Among 12 crystals that contain zinc, a crystal with a bulk modulus of 258.73 GPa ± 3.00 GPa is sought. Candidates are calculated one by one with PET-OMAD-S in UPET 0.3.1. For each candidate, the volume per atom from earlier calculations is as follows.

| candidate | structure | volume per atom (Å³) |
|---|---|---|
| Ti6ZnSn | P-6m2 | 16.558 |
| MgZnTe2 | R3m | 30.597 |
| Y3Mg2Zn | P-3m1 | 24.817 |
| Zn3Be2TeS4 | R3m | 18.772 |
| ZnSe2C2 | Pc | 15.096 |
| MgZn2CdS4 | P3m1 | 21.369 |
| MgZn4Te5 | R3m | 29.002 |
| ZnCu | CsCl type | 12.310 |
| Zn5CdTe3Se3 | Cm | 26.082 |
| MgZnW2N4 | Imm2 | 9.726 |
| Ca4ZnCdN4 | Cmmm | 16.186 |
| MgZn2Cu | P4/mmm | 14.437 |

Earlier results for crystals that contain zinc show that those with a larger volume per atom mostly have a lower bulk modulus. This guides the choice of candidates.

First, Zn3Be2TeS4 is calculated, giving 74.41 GPa.

The result is too low. ZnCu, with a smaller volume per atom of 12.310 Å³, follows and gives 122.56 GPa.

Since the result falls short of the target, the search turns to MgZnW2N4, whose volume per atom is smaller, at 9.726 Å³. Its result is 259.60 GPa.

This crystal satisfies the tolerance for the target value 258.73 GPa, which ends the search after three runs.